Which of these 11 crystals of space group Cmm2 comes to a minimum direct gap of 2.527 eV within 0.060 eV? Candidates are taken one at a time, with PBE calculations in VASP. The table below gives the formation energy of every candidate, taken from earlier calculations.

```
candidate      formation energy (eV/atom)
SrZrAg2Se4                         -1.008
SrZrAg2S4                          -1.103
WMoO6                              -2.070
ZrHf2Pb3O9                         -2.550
Hf2SiSnO8                          -2.736
SrZrAg2Te4                         -0.729
ZrHf2TiO8                          -3.366
CaZrAg2Te4                         -0.719
ZrSn2Pb3O9                         -1.756
Zn2BeCdTe2Se2                      -0.515
Li3NbTe2S2                         -0.861
```

The choice is steered by earlier results for crystals of space group Cmm2, in which formation energy and minimum direct gap mostly move in opposite directions, a higher formation energy going with a smaller minimum direct gap. We begin with SrZrAg2S4. Its minimum direct gap is calculated as 1.143 eV. The value falls short, so we pick Hf2SiSnO8, with a lower formation energy of -2.736 eV/atom. Result: 2.728 eV. By a linear estimate the target sits at a formation energy of about -2.529 eV/atom, so the next candidate is ZrHf2Pb3O9, with -2.550 eV/atom, the nearest of those left. Result: 2.549 eV. This is the crystal we were looking for, so the search stops here.